Target: an elastic constant C33 of 206.57 GPa, within 20.00 GPa, for one of 12 crystals that contain tungsten. Calculations are done one at a time with HSE06 in the unnamed code.

Earlier calculations give the formation energy of each candidate:

```
candidate,structure,formation energy (eV/atom)
TaAl10W,P312,-0.2055
TaW2N3,R32,-0.4399
TaW2Mo3,P4/mmm,-0.1144
AlCu2W,P4/mmm,0.0996
NbWMo2,P4/mmm,-0.1123
Rh2WMo,P4/mmm,-0.2245
Au4W,I4/m,0.5185
Ni4W,I4/m,0.0579
WMo3N4,P-3m1,-0.3068
TiAl10W,P312,-0.1971
Nb5WMo4,P4/mmm,-0.1198
Pt2WMo,P4/mmm,-0.2363
```

Choice of candidate uses a trend from earlier results: among crystals that contain tungsten, those with a higher formation energy mostly have a lower elastic constant C33.

Beginning with TiAl10W gives 237.68 GPa. The result is above target. Next comes Nb5WMo4, whose formation energy is higher at -0.1198 eV/atom, and it gives 414.39 GPa. Nb5WMo4 does not fit the trend and moves the value away from the target. The formation energy cannot be the whole story. Since the value is too high, a crystal with a higher formation energy is chosen next. This is AlCu2W, with 0.0996 eV/atom, and it gives 201.42 GPa. Match found. The search ends with this crystal.